**Identifying a crystal with a required ionisation energy among films with (111) faces**

This section describes a search among 12 films with (111) faces for an ionisation energy of 4.4 eV (tolerance 0.1 eV). Candidates were calculated sequentially with r2SCAN in VASP 6.6.1. Structural relaxation had been carried out with PBE before the present calculations. The following table lists, for each candidate, the band gap established in earlier calculations.

| candidate | crystal structure | film | band gap (eV) |
|---|---|---|---|
| Si3F(111) | – | 10 Å, H-capped, F at the surface | 1.1 |
| Sr3H4Br2(111) | – | 10 Å, Br at the surface | 2.4 |
| K2PdCl6(111) | Fm-3m | 23.0 Å | 1.4 |
| Cs2SnI6(111) | Fm-3m | 7.0 Å | 0.9 |
| Si3Cl(111) | – | 10 Å, H-capped, Cl at the surface | 1.2 |
| Ca2BrF3(111) | – | 13 Å, Br at the surface | 4.7 |
| Mg2Sn(111) | – | 12 Å, Mg at the surface | 0.4 |
| Cs2TeCl6(111) | Fm-3m | 12.5 Å | 3.1 |
| BaF2(111) | fluorite | 14.5 Å | 6.9 |
| SrF2(111) | – | 10 Å, F at the surface | 7.1 |
| Si(111) | diamond | 12.6 Å, H-capped | 1.2 |
| Rb2TeCl6(111) | Fm-3m | 12.2 Å | 3.0 |

Previous results for films with (111) faces show a general tendency for the ionisation energy to be higher when the band gap is larger, and candidates were chosen with this in mind.

We began with Ca2BrF3(111), obtaining an ionisation energy of 7.9 eV.

Being above the target, this result points to a smaller band gap. Mg2Sn(111), with 0.4 eV, was therefore calculated next and gives 3.5 eV.

From the last two results, a linear estimate gives a band gap of approximately 1.3 eV. Among the candidates not yet calculated, K2PdCl6(111) (1.4 eV) is nearest, and its value is 7.2 eV.

The last two results, connected by a straight line, point to a band gap of around 0.6 eV. Of those remaining, Cs2SnI6(111) lies nearest at 0.9 eV and yields 6.1 eV.

The search ended without success. Judging from the values already computed and from the rule by which candidates were chosen, a suitable crystal would have its band gap in the range 0.4 eV to 0.9 eV. No remaining candidate meets this condition. Of those calculated, Mg2Sn(111) came closest, at 3.5 eV.